Using LAMMPS with MEAM, we searched for the pressure that brought the volume per atom of AlPt (P2_13) to 14.384 Å³, within a tolerance of 0.020 Å³. Only the settings 0, 2, 4 and 8 GPa were available for the calculations.

We started at 0 GPa and obtained 14.502 Å³.
Because pressure lowers the volume per atom and the last result was too high, the search proceeded to 2 GPa. This run gave 14.374 Å³.
The target of 14.384 Å³ was thus met within the tolerance, and no further runs were made.
Interpolating between the runs gave about 1.84 GPa as the setting for exactly 14.384 Å³.